The aim of this part of the work was to locate the biaxial strain in the (0001) plane for which the minimum direct gap of AlInAsP (P3m1) equals 2.23 eV within a tolerance of 0.02 eV. The calculations were carried out with GLLB-SC in GPAW. All calculations were performed on structures that had previously been relaxed with PBEsol. Since runs are possible only at -1.2, 0, +1.2 and +2.4 %, the answer is restricted to these values.

An initial calculation at -1.2 % yields 2.32 eV.
With the first run at the edge of the range giving too high a value, the search could continue in one direction only, and the run at +1.2 % then gave 2.13 eV.
Drawing a straight line through the last two points suggests that the target is reached at roughly -0.1 %. At the nearest available setting, 0 %, the calculation yields 2.24 eV.
This is close enough to the target of 2.23 eV to fall within the tolerance, which ended the search.